# Screening films with (11-20) faces for a crystal with a given electron affinity

The aim is to find which of 8 films with (11-20) faces has an electron affinity of 3.553 eV within 0.070 eV. Calculations with PBE+D4 in CP2K treat the candidates one after the other. The crystal structures come from a prior relaxation with PBE.

Earlier calculations give the following values of band gap for the candidates.

```
candidate            crystal structure                    film  band gap (eV)
Al4GaP5(11-20)                     R3m                   5.8 Å           0.44
Hg2SeS(11-20)                     P3m1                   6.5 Å           1.19
NaAuTe(11-20)                 P6_3/mmc                   7.1 Å           1.39
TeO3(11-20)                       R-3c                   7.6 Å           0.29
AlGaPN(11-20)                      R3m                   3.5 Å           0.74
In2AsP(11-20)                      R3m                   4.3 Å           1.74
Al8BiSbAs4P2(11-20)                  –  8 Å, Bi at the surface           0.93
Al4SbAs2P(11-20)                     –  8 Å, Sb at the surface           0.98
```

The choice of candidates follows a trend seen in earlier results for films with (11-20) faces. In these, a larger band gap usually comes with a smaller electron affinity.

For Al4GaP5(11-20), the first candidate, the calculation gives 5.285 eV. The value exceeds the target. We therefore choose Al4SbAs2P(11-20), whose band gap is larger at 0.98 eV, and obtain 4.277 eV. A linear estimate from the last two results places the target near a band gap of 1.37 eV. The nearest remaining candidate, NaAuTe(11-20) with 1.39 eV, yields 3.602 eV. With this result inside the tolerance, the search identifies this crystal and concludes after three runs.